Goal: the shear strain between [0001] and [11-20] at which the electron mean free path at 300 K of VB2 (P6/mmm) reaches 9.1 nm, within 0.1 nm. Calculations with PBEsol in the unnamed plane-wave code answer this. At present, runs can be done only at 0, +2.25, +4.5 and +6.75 %.

Starting at 0 % gives 9.9 nm.

Result of the first run: too high, at the end of the range of settings. The search therefore continues on the one remaining side, with +4.5 %, which gives 9.5 nm.

The step helped but fell short, so we go further, to +6.75 %, which gives 9.0 nm.

This is within tolerance of the target, so the search ends.

By interpolation, the value would be exactly 9.1 nm at about +6.30 %.